**Selection of a crystal with a specified minimum direct gap from crystals of three elements**

It was to be determined which of 9 crystals of three elements has a minimum direct gap of 1.74 eV within 0.08 eV. Candidates were calculated one after the other using GPAW at the HSE06@PBE level. The crystal structures had been relaxed beforehand with r2SCAN+D3(BJ).

The mean atomic mass was available for every candidate in advance and is tabulated below.

| candidate | structure | mean atomic mass (u) |
|---|---|---|
| WMo3S8 | Pmm2 | 60.68 |
| SnPBr | P3m1 | 76.53 |
| SbI3Cl8 | P-1 | 65.51 |
| W2Se3S | Pmc2_1 | 106.11 |
| TeH2O4 | P2_12_12_1 | 27.66 |
| WMoSe4 | Pmmn | 99.28 |
| B2AsN | C2 | 27.64 |
| Ge2H2O3 | R-3 | 27.90 |
| W4Te3Se5 | Cm | 126.08 |

Since, for crystals of three elements, a higher mean atomic mass has mostly been accompanied by a smaller minimum direct gap in earlier results, candidates are chosen with this in view. The search was started with W4Te3Se5. Its minimum direct gap was found to be 1.46 eV. A result below the target was obtained, so W2Se3S was selected, having a lower mean atomic mass of 106.11 u. The calculation gave 1.73 eV. This crystal is therefore the one that was sought, and the search is ended.